Which of the 9 crystals that contain oxygen reaches a volume per atom of 12.6 Å³, within 0.1 Å³? To answer this, optB88-vdW calculations in CP2K are run for one candidate at a time. Each candidate's mean atomic mass, known beforehand, appears in the table below.

| candidate | mean atomic mass (u) |
|---|---|
| MoO3 (P2_1/m) | 36 |
| SiO2 (I4_1/amd) | 20 |
| HfPbO3 (cubic perovskite) | 87 |
| Sr2HfO4 (I4/mmm) | 60 |
| CaCO3 (R-3c) | 20 |
| ZnHgSn2O4 (P4mm) | 71 |
| SnO2 (rutile) | 50 |
| ScAgO2 (R-3m) | 46 |
| CeO2 (fluorite) | 57 |

Among crystals that contain oxygen, a higher mean atomic mass has mostly gone with a larger volume per atom in earlier results. The choice of candidates follows this trend.

1. The first candidate is CaCO3, with a volume per atom of 12.4 Å³.
2. This is too low, so a crystal with a higher mean atomic mass is next: MoO3, with 36 u. It gives 12.6 Å³.

With 12.6 Å³, MoO3 meets the target of 12.6 Å³, after two runs.